To establish the strain along [0001] under uniaxial stress that gives SiGe3 (P3m1) a maximum zone-centre phonon frequency without LO shift of 391.41 cm⁻¹, within 0.50 cm⁻¹, a series of PBE calculations is run in GPAW 26.7.0. Calculations are available only at -1.5, -1, -0.5 and 0 %.

A first calculation at 0 % yields 382.18 cm⁻¹. A value that is too low at the very edge of the range leaves only one direction open. Accordingly, −0.5 % is tried next, with a result of 385.23 cm⁻¹. A straight line through the last two runs reaches the target at about −1.51 %. The nearest available setting lies at −1.5 %, where the result is 391.36 cm⁻¹. This is within the tolerance of the target, and the search ends here.